Here the question is at what biaxial strain in the (0001) plane the mean nearest-neighbour distance of GaInSeS (P-6m2) comes to 2.5070 Å within 0.0010 Å, and it is answered by r2SCAN+D4 calculations run in the unnamed plane-wave code. At -1.5, -0.75, 0, +0.75 and +1.5 %, and at no other setting, runs could be performed.

A value of 2.4948 Å is obtained in the first run, at 0 %. So far the result is too low, and stretching a crystal usually moves its atoms apart. The search therefore moves to +0.75 %, where the value is 2.5022 Å. From a straight line through the two most recent results, the target should be met at roughly +1.24 %. At +1.5 %, the nearest available setting, the result is 2.5097 Å. For the neighbouring settings +0.75 % and +1.5 %, the results lie on either side of 2.5070 Å, yet neither is close enough. The search therefore ends without a match. The nearest result, 2.5097 Å, belongs to +1.5 %, and a linear estimate puts the target at about +1.23 %.